Which of 13 crystals of three elements has a density of 8.610 g/cm³, to within 0.200 g/cm³? To answer this, candidates are calculated one after another with PET-OMat-S in UPET 0.3.1.

As a basis for the selection, the table lists the previously known mean atomic mass of each candidate.

\begin{tabular}{lr}
\hline
candidate & mean atomic mass (u) \\
\hline
KNa2As (Heusler) & 40 \\
FeAuSi2 (Pmn2\_1) & 77 \\
TaGeC2 (P3m1) & 69 \\
Cd4TeSe3 (P-43m) & 102 \\
In4CuAu (P4/mmm) & 120 \\
In3AsP2 (I-4m2) & 80 \\
GaFe3C (Pm-3m) & 50 \\
Mn3RuS8 (R-3) & 44 \\
Ga3As3N8 (Pm) & 39 \\
FePO4 (Pnma) & 25 \\
ZrTi2N3 (Cmmm) & 38 \\
TiSi4C5 (P3m1) & 22 \\
Co3Ni2Pd2 (R3m) & 72 \\
\hline
\end{tabular}

Earlier results for crystals of three elements show that those with a higher mean atomic mass mostly have a higher density. This guides the choice of candidates.

The first calculation, for Co3Ni2Pd2, gives 9.776 g/cm³.

As the result exceeds the target, the next candidate should have a lower mean atomic mass. GaFe3C, at 50 u, is chosen and yields 7.919 g/cm³.

According to a linear estimate based on the last two results, the target corresponds to a mean atomic mass of about 58 u. TaGeC2, at 69 u, is the closest candidate remaining and gives 8.671 g/cm³.

The search among the crystals is therefore complete, with this crystal meeting the target of 8.610 g/cm³.